The question here is which of 11 crystals of space group Cm has a mean nearest-neighbour distance of 2.588 Å, within 0.040 Å. We calculate the mean nearest-neighbour distance for one candidate at a time, using optB88-vdW in CP2K.

For every candidate we already know the mean atomic mass, as listed below.

```
candidate    mean atomic mass (u)
Zn3CdSeS3                   60.46
PtSn2Se3S3                  85.07
SiGe                        50.36
Si4SnC5                     29.11
Si2GeC3                     27.47
Si4GeSnC4                   35.17
SnSb2Te2Se2                110.77
Si4Ge5Sn                    59.42
ZrHfSe2S2                   81.96
VWS4                        60.50
Sc2Ge2Te5                   97.02
```

Earlier results suggest a useful rule for crystals of space group Cm: those with a higher mean atomic mass mostly have a larger mean nearest-neighbour distance. The search followed this rule.

We start with Si4SnC5, which gives 1.913 Å. Too low, so we move to a higher mean atomic mass. The candidate ZrHfSe2S2 has 81.96 u and gives 2.599 Å. This crystal therefore meets the requirement, which completes the search after two runs.